## Searching over the biaxial strain in the (0001) plane for a wanted mean nearest-neighbour distance of GaAlAs2 (P3m1)

Which biaxial strain in the (0001) plane gives GaAlAs2 (P3m1) a mean nearest-neighbour distance of 2.440 Å? A result within 0.002 Å counts as a hit. Runs are made with PBEsol in VASP. The runs are limited to -2.4, -1.6, -0.8 and 0 %.

At -2.4 %, the first run gives 2.417 Å. The last result was too low. The next step follows from the fact that stretching a crystal usually moves its atoms apart. We therefore try -1.6 %. The run gives 2.428 Å.

A straight line through the last two runs reaches the target at about -0.73 %. The nearest available setting is -0.8 %. It gives 2.440 Å. The result agrees with 2.440 Å within the tolerance. The search ends after three runs.

The next table collects the runs described so far. They are listed in the order they were made.

| strain (%) | mean nearest-neighbour distance (Å) |
|---|---|
| -2.4 | 2.417 |
| -1.6 | 2.428 |
| -0.8 | 2.440 |